To find which of 9 crystals that contain selenium has an effective electron mass of 0.079 mₑ within 0.010 mₑ, candidates are calculated singly with MS2 in VASP. Earlier calculations give the band gap for every candidate, as listed below.

<table>
<tr><th>candidate</th><th>band gap (eV)</th></tr>
<tr><td>Bi4Se4I3Br (Pm)</td><td>1.7</td></tr>
<tr><td>MgPbSe2 (P6_3mc)</td><td>1.4</td></tr>
<tr><td>Cd4TeSeS2 (Cm)</td><td>0.8</td></tr>
<tr><td>BiSeI (Pnma)</td><td>1.8</td></tr>
<tr><td>ZnSe (R3m)</td><td>1.7</td></tr>
<tr><td>Cs2SnSe3 (C2/m)</td><td>2.3</td></tr>
<tr><td>MgCdHg2SeS3 (Pm)</td><td>0.6</td></tr>
<tr><td>ZnCdSe2 (P-4m2)</td><td>1.1</td></tr>
<tr><td>Cd4Te2SeS (P3m1)</td><td>0.5</td></tr>
</table>

Among crystals that contain selenium, a larger band gap has mostly gone with a larger effective electron mass in earlier results. The search uses this to pick the next candidate.

A first calculation for ZnCdSe2 yields 0.101 mₑ.

This is too high, so a crystal with a smaller band gap is next: Cd4TeSeS2, at 0.8 eV. It gives 0.111 mₑ.

The result for Cd4TeSeS2 moved away from the target, against the rule of thumb. So the band gap is not all that counts, and the search goes on. With the value too high, the next candidate is MgCdHg2SeS3, with a smaller band gap (0.6 eV). It yields 0.079 mₑ.

The crystal matches the target of 0.079 mₑ. The search ends after three runs.